At which thickness of a film with (010) faces does the electron affinity of InAgS2 (Pna2_1) reach 4.81 eV, within 0.04 eV? Calculations with WC in PySCF 2.15.1 are used to answer this question. The geometries were not optimised in these calculations but taken from an earlier relaxation with r2SCAN. Within this study, a crystal can be computed at 4.1, 8.2, 12.3 and 16.3 Å only.

A first calculation at 4.1 Å yields 4.05 eV. With the extreme setting of the first run giving too low a result, every remaining candidate lay on a single side of it. Of these, 12.3 Å was tried next, and the calculation returned 4.82 eV. The result falls within the tolerance, which concludes the search.